Calculations with r2SCAN in VASP 6.6.1 were used to establish the strain along [1-100] under uniaxial stress at which In2O3 (R-3c) attained a mean nearest-neighbour distance of 2.125 Å, with a tolerance of 0.001 Å. The grid of settings comprised -4.5, -3, -1.5 and 0 % only.

The initial setting was 0 %, giving 2.134 Å. The run so far had given a value that was too high. The next setting, -1.5 %, was taken on the side indicated because stretching a crystal usually moves its atoms apart. It yielded 2.125 Å. With this result inside the tolerance, the search ended.